One candidate at a time, CHGNet 0.3.0 calculations in the chgnet package give the Debye temperature of 10 crystals of space group P3m1, with the aim of reaching 398.1 K within 10.0 K. Earlier calculations give the following mean nearest-neighbour distance for each of the candidates.

| candidate | mean nearest-neighbour distance (Å) |
|---|---|
| ZnSnN2 | 2.06 |
| MgCdCo4O6 | 2.01 |
| MgCoO2 | 2.00 |
| MgZn2O3 | 2.00 |
| ZnSiN2 | 1.80 |
| Ga2BAs3 | 2.28 |
| ZnGeN2 | 1.89 |
| Si2Sn | 2.50 |
| GaInAs2 | 2.54 |
| InAlN2 | 1.97 |

Since earlier results for crystals of space group P3m1 show that those with a larger mean nearest-neighbour distance mostly have a lower Debye temperature, the mean nearest-neighbour distance of each candidate offered a guide to where its Debye temperature would lie. The first candidate is GaInAs2, and its Debye temperature comes out as 78.3 K. With the value too low, a candidate with a smaller mean nearest-neighbour distance follows. InAlN2, whose mean nearest-neighbour distance is 1.97 Å, gives 460.7 K. The last two results, joined by a straight line, point to a mean nearest-neighbour distance of about 2.06 Å. Running ZnSnN2 (2.06 Å), the nearest remaining, gives 293.6 K. The result lies below the target. The next candidate therefore has a smaller mean nearest-neighbour distance: MgCoO2, at 2.00 Å, which gives 394.2 K. The search ends here, as this crystal is the one that was looked for.